**Notes on biaxial strain in the (001) plane and the target band gap of SiGeO4 (Pmn2_1)**

Goal for SiGeO4 (Pmn2_1): find the biaxial strain in the (001) plane that gives a band gap of 2.56 eV, to within 0.02 eV. Runs are done in CP2K at the PBE level. Relaxation of the structures was done separately, with PBEsol, before the runs listed here. We can set up runs at 0, +0.8, +1.6 and +2.4 % and at no other setting.

First run at 0 %: 2.76 eV. Too high on the first run, which already used an extreme setting. The remaining choices all lie on one side. Trying +0.8 %: 2.63 eV. Straight-line estimate: +1.23 %. The run at +1.6 %, nearest to it, yields 2.51 eV. Neither +0.8 % nor +1.6 % comes within the tolerance, though 2.56 eV lies between their results and no setting lies between them. Nearest: +1.6 %, with 2.51 eV. Drawing a straight line between the results gives about +1.27 %.